**Solution: the share of Hf replaced by Sn needed for a given birefringence of HfO2 (P4_2/nmc)**

At which share of Hf replaced by Sn does the birefringence of HfO2 (P4_2/nmc) reach -0.109, within 0.002? Calculations with r2SCAN in the unnamed code answer this. We are restricted to runs at 0, 25, 50 and 75 %.

Starting at 50 %, we obtain -0.085. The value lies above the target, but from one run we cannot tell which way to move. A run at 25 % gives -0.094. Since the last step helped but fell short, the next run goes further, to 0 %, and gives -0.109. That result is close enough to -0.109, and the search stops after three runs.

To close, the runs are gathered in one table, kept in the order in which they were made.

```
share replaced (%)  birefringence, extraordinary less ordinary index
50                                                            -0.085
25                                                            -0.094
0                                                             -0.109
```